One candidate at a time, optPBE-vdW calculations in VASP 6.6.1 are used to find which of 10 crystals that contain tellurium reaches a maximum zone-centre phonon frequency without LO shift of 138 cm⁻¹, to within 7 cm⁻¹.

The mean nearest-neighbour distance of each candidate, taken from earlier calculations, is listed below.

```json
[
  {"candidate": "NaZn2AlTe4", "structure": "I-42m", "mean nearest-neighbour distance (Å)": 2.7115},
  {"candidate": "Pb3Te2Se", "structure": "P-3m1", "mean nearest-neighbour distance (Å)": 3.2182},
  {"candidate": "Zn2AlAgTe4", "structure": "I-42m", "mean nearest-neighbour distance (Å)": 2.6896},
  {"candidate": "AlAuTe2", "structure": "I-42d", "mean nearest-neighbour distance (Å)": 2.7027},
  {"candidate": "Zn2AlAuTe4", "structure": "I-42m", "mean nearest-neighbour distance (Å)": 2.6871},
  {"candidate": "Sc2TeSe2", "structure": "R3m", "mean nearest-neighbour distance (Å)": 2.7626},
  {"candidate": "Sn3Te2Se", "structure": "P-3m1", "mean nearest-neighbour distance (Å)": 3.1472},
  {"candidate": "La2BiTe", "structure": "I4_1/amd", "mean nearest-neighbour distance (Å)": 3.2919},
  {"candidate": "NaAlTe2", "structure": "I-42d", "mean nearest-neighbour distance (Å)": 2.7677},
  {"candidate": "Ga2TeSe2", "structure": "R3m", "mean nearest-neighbour distance (Å)": 2.6749}
]
```

Previous results show that, for crystals that contain tellurium, the mean nearest-neighbour distances and maximum zone-centre phonon frequencies without LO shift mostly move in opposite directions: a larger mean nearest-neighbour distance goes with a lower maximum zone-centre phonon frequency without LO shift. The choice was made accordingly.

For AlAuTe2, taken first, the maximum zone-centre phonon frequency without LO shift is found to be 294 cm⁻¹. To bring the value down, Sn3Te2Se is calculated (mean nearest-neighbour distance 3.1472 Å, larger): 134 cm⁻¹. This result meets the target of 138 cm⁻¹, so the crystal sought has been found, after two runs.